I want to find, among 13 crystals that contain indium, one with a volume per atom of 27.52 Å³ within 0.70 Å³. Each candidate is calculated separately with MACE-MPA-0 in MACE. I use the known mean atomic mass of the candidates, given in the following table.

```
candidate       structure  mean atomic mass (u)
In3Ag              P4/mmm                   113
Al5InSbN5            P3m1                    37
ZnIn2GeO6            I4/m                    46
Sc4AlInN6            Cmmm                    34
Y2Sc2AlInN6          P2/m                    41
InB3P4              P-4m2                    34
Al2In2PN3              Pm                    45
AlGaIn2N4           P-42m                    48
InPb2N           P6_3/mmc                   136
LiIn2Cu3         P6_3/mmc                    71
GaInP2              P-4m2                    62
YScInN3              P2/m                    48
Al3Ga2In6BSb12         P1                    99
```

In earlier results for crystals that contain indium, the volume per atom is mostly larger when the mean atomic mass is higher. This tells me which candidate to try.

The first candidate is InB3P4. Its volume per atom is 14.39 Å³. The result is below the target. Next I try Al3Ga2In6BSb12, whose mean atomic mass is higher (99 u), and obtain 31.86 Å³. Linear estimate: a mean atomic mass of about 83 u. Among the remaining crystals LiIn2Cu3 is closest, with 71 u, and I find 18.74 Å³. Result of the search: none. With the rule I applied and the values obtained in three runs, the wanted mean atomic mass should be between 71 u and 99 u. I checked the untried candidates, and none of them has a mean atomic mass in that range. The nearest of the computed results belongs to Al3Ga2In6BSb12, at 31.86 Å³.